The aim is to find the pressure at which the lattice parameter c of HfTi2NbSi4 (Pmmm) reaches 7.546 Å, within 0.003 Å. This is determined with PET-MAD-S 1.6 calculations in UPET. Runs are available at 0, 2.5, 5, 7.5 and 10 GPa and at no intermediate or further settings.

Starting at 0 GPa, the calculated value is 7.583 Å. The result so far is too high. Since pressure usually shortens the lattice parameters, the next run used 2.5 GPa, which gave 7.563 Å. From the last two runs, a linear estimate gives roughly 4.6 GPa. The next run is therefore at 5 GPa, the nearest possible setting, and gives 7.545 Å. This is within the tolerance, so the search ends after three runs.